## Finding the biaxial strain in the (0001) plane that gives Tl3AsS3 (R3m) a chosen in-plane stress

The task is to find the biaxial strain in the (0001) plane that brings the in-plane stress of Tl3AsS3 (R3m) to 0.579 GPa, within 0.070 GPa. Each run is a vdW-DF-cx calculation in SIESTA. Runs are available only at -1.6, -0.8, +0.8 and +1.6 %.

The search starts at -0.8 %, which gives -0.357 GPa. So far the value is too low. We know that more stretching needs more tensile stress. The search therefore moves to +1.6 %. The result is 0.568 GPa. That result is close enough to the target of 0.579 GPa. The search stops here.